The aim was to find the strain along [001] under uniaxial stress for which Ni3Pd (C2/m) has a mean nearest-neighbour distance of 2.5069 Å, to a tolerance of 0.0007 Å. Calculations were carried out with MACE-MPA-0 in MACE. Runs are available at 0, +0.8, +1.6 and +2.4 % and at no other settings.

The search started at 0 %, where the value obtained was 2.5021 Å.

The value obtained so far was too low. Since stretching a crystal usually moves its atoms apart, the next run used +0.8 %, which gave 2.5053 Å.

The value moved towards the target without reaching it. A further calculation at +2.4 % returned 2.5101 Å.

A straight line through the last two points reaches the target at about +1.33 %. The nearest available setting is +1.6 %, which gave 2.5087 Å.

No setting met the tolerance. The target of 2.5069 Å lies between the results for +0.8 % and +1.6 %, which are neighbouring settings, but neither result is close enough. The nearer of the two is +0.8 %, with 2.5053 Å, and linear interpolation between them places the target at about +1.18 %.